Determination of the biaxial strain in the (001) plane that sets the minimum direct gap of MgZnO2 (P4/mmm)

The task is to find the biaxial strain in the (001) plane at which the minimum direct gap of MgZnO2 (P4/mmm) reaches 4.89 eV, within 0.03 eV. This is determined by calculations with PBE0@PBE in GPAW. Structures were taken from a prior relaxation with PBEsol. Only the settings -3, -1.5, 0, +1.5 and +3 % can be run.

The search starts at 0 %, with a result of 5.26 eV. As the value is too high and one run gives no direction, a second calculation is performed at −1.5 %, with the result 5.36 eV.

Since the step increased the deviation, the setting is moved to the other side, to +1.5 %, giving 5.07 eV. The linear estimate is +3.4 %. The next run is therefore at +3 %, and it gives 4.90 eV. This is within the tolerance, and the search ends.

For reference, the runs are tabulated below in the order in which they were carried out.

<table>
<tr><th>strain (%)</th><th>minimum direct gap (eV)</th></tr>
<tr><td>0</td><td>5.26</td></tr>
<tr><td>−1.5</td><td>5.36</td></tr>
<tr><td>1.5</td><td>5.07</td></tr>
<tr><td>3</td><td>4.90</td></tr>
</table>